## Finding the biaxial strain in the (001) plane that gives AgAu2N (P4/mmm) a chosen strain normal to the plane

What biaxial strain in the (001) plane gives AgAu2N (P4/mmm) a strain normal to the plane of 0.67 %, within 0.07 %? PBEsol calculations in GPAW provide the answer. Calculations are available only at -1, -0.5, +0.5 and +1 %.

Starting at +1 %, the value is −0.65 %. The value so far is too low. Since a crystal that is stretched in a plane usually gets thinner across it, the next setting is −0.5 %, which gives 0.33 %. By a straight line through the last two points the target lies at about −1.02 %. The run at −1 %, nearest to it, gives 0.66 %. That is close enough to 0.67 %. The search needed three runs in all.